# Matching a target bulk modulus across crystals that contain tin

We search 9 crystals that contain tin for one with a bulk modulus of 229 GPa, within 7 GPa, and calculate each candidate in turn with SevenNet-l3i5 in SevenNet. Previous calculations supply the volume per atom for all candidates. We list them here.

```
candidate,structure,volume per atom (Å³)
Si3Sn2Pb3,Pm,33.02
ZnCdNiSn,P3m1,19.65
HfSi2SnO8,I-4m2,11.00
NaInSnO4,Pmc2_1,13.14
Ti2SnPbO6,R-3,15.78
TiSnC2,R-3m,11.74
NiCu4Au3Sn4,Amm2,17.98
Pt3Sn,Cu3Au type,16.79
Si3SnO8,Immm,9.09
```

We choose candidates using a trend from earlier results for crystals that contain tin: where the volume per atom is larger, the bulk modulus is mostly lower.

The first candidate is Pt3Sn, and its bulk modulus comes out as 195 GPa.

Since the value is too low, we try NaInSnO4, which has a smaller volume per atom (13.14 Å³). It gives 81 GPa.

The result for NaInSnO4 runs against the rule of thumb, so other factors besides the volume per atom play a part. We need a higher result, so we take Si3SnO8, with a smaller volume per atom of 9.09 Å³. The calculation gives 229 GPa.

So this crystal is the one we look for, found after three runs.